Worked exercise: from a list of 14 crystals of three elements, identify one with a longitudinal speed of sound of 4.62 km/s, give or take 0.10 km/s. The calculations use PBEsol in VASP and are done one by one. We start from the following table, which gives the known mean atomic mass of each candidate.

```
candidate              mean atomic mass (u)
Y2ZnS4 (spinel)                        53.1
Zr5SiN8 (F-43m)                        42.6
LiNi2P2 (I4/mmm)                       37.3
AlGaF6 (R-3)                           26.3
Zn3CdSe4 (P-4m2)                       78.1
Sr3PbS4 (Pm-3m)                        74.8
AlPt5P (P4/mmm)                       147.6
TiNiSn (half-Heusler)                  75.1
Ti4Fe3Re (Im-3m)                       68.2
Zr4PN3 (Pm-3m)                         54.7
Ti2Al3Ag3 (Pm)                         62.5
TiSiS4 (I4_1/amd)                      34.0
LiNbO3 (P4/mbm)                        29.6
Nb2MoB6 (R-3m)                         38.5
```

We are guided by earlier results for crystals of three elements: within this group, a higher mean atomic mass mostly goes with a lower longitudinal speed of sound.

Take Zr4PN3 first. Its calculated longitudinal speed of sound is 7.60 km/s.

To bring the value down, we move to AlPt5P, whose mean atomic mass of 147.6 u is higher. Its result is 4.68 km/s.

This is the crystal we were looking for, so the search ends here.